This search aimed to find the share of Si replaced by Ge that brings the mean nearest-neighbour distance of Si3SnO8 (C2/m) to 1.8537 Å, within 0.0040 Å. All runs used rigid-ion Morse in LAMMPS. The possible settings were 0, 33.3, 66.7 and 100 %, and runs were restricted to these.

At 100 %, the first calculation gave 1.8979 Å.
After the first run at the end of the range gave too high a value, the only settings left were on one side of it. We ran 66.7 % next. The result was 1.8526 Å.
With that, the target was met and the search was closed.
Interpolated between the runs, exactly 1.8537 Å would be reached at about 67.5 %.